**Screening crystals that contain phosphorus for a target shear modulus**

This page tracks a search through 12 crystals that contain phosphorus for a shear modulus of 22.26 GPa within 1.00 GPa, with each candidate calculated separately in SevenNet at the SevenNet-0 level. Below is the formation energy of every candidate as obtained in earlier calculations.

```
candidate       structure  formation energy (eV/atom)
Al5AsP4             I-4m2                     −0.6176
Al2PN                P3m1                     −0.7336
Mg2SiSnP4             I-4                     −0.3790
AlGa3In6P10            C2                     −0.3044
ZrCoP        half-Heusler                     −0.8809
In4SbAsP2           P-42m                     −0.1637
Na2PNO6                Pm                     −1.4866
InBP2               P-4m2                     −0.0330
Nb4AsP3                C2                     −0.8672
GaIn2As2P            Imm2                     −0.2616
AlGa7SbP7              Cm                     −0.3916
In8As5P3               Pm                     −0.2221
```

Since earlier results for crystals that contain phosphorus show that those with a higher formation energy mostly have a lower shear modulus, we let the formation energy guide which candidate comes next. A first calculation for AlGa7SbP7 gives a shear modulus of 29.27 GPa. That is too high, so a crystal with a higher formation energy is next: In8As5P3, whose formation energy is −0.2221 eV/atom. It gives 20.16 GPa. A straight line through the last two results puts the target at a formation energy of about −0.2612 eV/atom. Of the remaining candidates, GaIn2As2P comes nearest with −0.2616 eV/atom, and it gives 22.46 GPa. This crystal meets the tolerance, and the search closes after three runs.